We now ask at which pressure the maximum zone-centre phonon frequency without LO shift of H4C8N (P-1) reaches 3206.00 cm⁻¹, to within 2.00 cm⁻¹, and we answer this with calculations using r2SCAN+D3(BJ) in the unnamed code. In answering this, we are restricted to the settings at which a run can be made, namely 0, 1, 2 and 3 GPa.

Our first run is made at 3 GPa and returns 3239.10 cm⁻¹. A value that is too high at an end of the range tells us which way to go, since settings exist on one side only. The next step is 1 GPa, and this run gives 3219.27 cm⁻¹. If we draw a straight line through the last two results, it meets the target at roughly -0.3 GPa. We therefore run at 0 GPa, the closest setting available, and obtain 3206.29 cm⁻¹. The result therefore lies close enough to the target of 3206.00 cm⁻¹, and we stop after three runs.

All of the runs described above appear in the table below, which keeps them in the order in which they were made.

```
pressure (GPa)  max. phonon at Γ, no LO shift (cm⁻¹)
3                                            3239.10
1                                            3219.27
0                                            3206.29
```